Which of the crystals of four elements has the target volume per atom?

Among 9 crystals of four elements, we want one whose volume per atom comes to 23.828 Å³, within 0.700 Å³. Calculations run one candidate at a time with PBEsol in VASP. The following table gives the known mean atomic mass of each candidate.

```
candidate,mean atomic mass (u)
NaScRu2O6 (I-42m),36.6
Al2In3Sb4P (R3m),91.6
ScTlSeS (R3m),90.1
AlGa2InAs4 (R3m),72.6
MgSc4CdO8 (F-43m),31.8
WMoP2O10 (P4mm),35.8
Ba2GeSe2S2 (P2_1/m),81.3
Al2Ga4SbP5 (Pm),50.8
SrTiNi2As2 (R3m),67.1
```

Earlier results for crystals of four elements show that those with a higher mean atomic mass mostly have a larger volume per atom, which helps choose where to look next.

1. We start with SrTiNi2As2, which gives a volume per atom of 18.040 Å³.
2. Below the target. Ba2GeSe2S2 has a higher mean atomic mass, 81.3 u, and gives 28.145 Å³.
3. A linear estimate based on the last two results gives a mean atomic mass of roughly 75.2 u. Among those left, AlGa2InAs4 is closest at 72.6 u. Its result is 24.098 Å³.

This is the crystal we were looking for, so the search stops here.